For TaNb3O8 (C222), the biaxial strain in the (100) plane is sought that gives a strain normal to the plane of −1.5 %, with a tolerance of 0.2 %. All runs use PBEsol in VASP 6.6.1. The available settings are limited to -2, -1, +1 and +2 %, and each run uses one of these.

At −1 % the first result is 0.8 %. At this stage the result is too high, and a crystal that is stretched in a plane usually gets thinner across it. Setting +1 % is therefore run next. It gives −0.7 %. The last two runs, joined by a straight line, place the target at about +2.1 %. At +2 %, the nearest setting available, the result is −1.4 %. The result agrees with the target of −1.5 % to within the tolerance, so the search is complete after three runs.